The task is to find which of 11 crystals of space group I-42d has a transverse speed of sound of 1.811 km/s, within 0.100 km/s. We calculate the transverse speed of sound one candidate at a time with PBE in VASP. We already know the volume per atom of each candidate from earlier calculations, listed here.

```
candidate  volume per atom (Å³)
SiPbC2                    14.01
SiS2                      23.12
HfSe2                     35.62
SiSe2                     27.44
ZnCdSe2                   26.50
LiInTe2                   34.07
CdZnS2                    22.93
ZnBeS2                    17.10
SnSe2                     34.57
GeSiC2                    11.32
BeGeAs2                   20.33
```

Earlier results show a trend within crystals of space group I-42d. A larger volume per atom mostly comes with a lower transverse speed of sound, which points to the next candidate.

1. First, BeGeAs2 yields 3.310 km/s.
2. To bring the value down, we pick a crystal with a larger volume per atom, ZnCdSe2 at 26.50 Å³. It gives 1.962 km/s.
3. From the last two results, a linear estimate gives a volume per atom of about 27.19 Å³. The closest candidate left is SiSe2 (27.44 Å³), which gives 1.954 km/s.
4. The result exceeds the target. We move to a larger volume per atom and take LiInTe2 (34.07 Å³), which yields 1.526 km/s.

The search ends without a match. The results so far and the search rule put the wanted crystal at a volume per atom between 27.44 Å³ and 34.07 Å³, but no untried candidate falls in that range. The closest result belongs to SiSe2, at 1.954 km/s.